I wanted to know at which strain along [111] under uniaxial stress the volume per atom of AlRu (CsCl type) would come to 12.778 Å³, within 0.010 Å³. This was worked out with LDA calculations in SIESTA. Runs were possible only at the settings -3, -2, -1 and 0 %, so the calculations were limited to these values.

The first run, at 0 %, gave 12.914 Å³.
At this point the value was too high. From physics, stretching a crystal usually gives it more volume. Following this, -1 % was run next and gave 12.848 Å³.
From a straight line through the two most recent runs, the target lay at about -2.1 %. The next run was made at -2 %, the nearest available setting, and gave 12.782 Å³.
This was within the tolerance of the target, so the search ended.

For reference, the runs from this section were collected in the following table in the order they were made.

| strain (%) | volume per atom (Å³) |
|---|---|
| 0 | 12.914 |
| -1 | 12.848 |
| -2 | 12.782 |